Among 14 crystals that contain silicon, a crystal with a minimum direct gap of 0.869 eV within 0.100 eV is sought. The minimum direct gap is calculated for one candidate at a time, with r2SCAN in VASP. Before these calculations, the structures were relaxed with PBEsol. Each candidate is listed below with its known mean atomic mass.

\begin{tabular}{lr}
\hline
candidate & mean atomic mass (u) \\
\hline
Si2As2O (Cmc2\_1) & 44.40 \\
Si3Ge3SnC (Cm) & 54.11 \\
Zr3Si3N8 (R3) & 33.57 \\
SiGe9 (R3m) & 68.18 \\
Ru2Si3 (P-4c2) & 57.28 \\
Ag2SiSnCO7 (P2\_1/m) & 40.54 \\
Si4Ge5Sn (Cm) & 59.42 \\
LuNbSi2O8 (I-4m2) & 37.67 \\
SiGeSn2O8 (P3m1) & 38.84 \\
Si4Ge (R3m) & 36.99 \\
Zn4SiS6 (Cc) & 43.81 \\
SiPb6O8 (P6\_3mc) & 93.29 \\
Si3Sn (P3m1) & 50.74 \\
Si5Ge3 (Amm2) & 44.79 \\
\hline
\end{tabular}

The choice is guided by earlier results for crystals that contain silicon, in which a higher mean atomic mass mostly came with a smaller minimum direct gap. For LuNbSi2O8, the first candidate, a minimum direct gap of 3.406 eV is obtained. With the result too high, Si4Ge5Sn is calculated next, as its mean atomic mass of 59.42 u is higher. The value obtained is 0.814 eV. This crystal is therefore the one sought, and the search ends after two runs.